Finding the biaxial strain in the (110) plane that gives B2AsN (P-4m2) the wanted strain normal to the plane

For B2AsN (P-4m2), we search for the biaxial strain in the (110) plane that gives a strain normal to the plane of 0.484 % within 0.050 %, calculating each setting with r2SCAN in VASP. Keep in mind that calculations are available only at -1, -0.5, +0.5 and +1 %, so the answer has to be one of these settings.

Starting at +0.5 %, we find −0.231 %. So far the result is too low. Recall that a crystal that is stretched in a plane usually gets thinner across it. Following that, we try −0.5 % next and obtain 0.266 %. Fitting a straight line to the last two results suggests −0.94 %. Rounding to the nearest available setting, we run −1 % and get 0.517 %. The target is met within the tolerance, and the search is complete.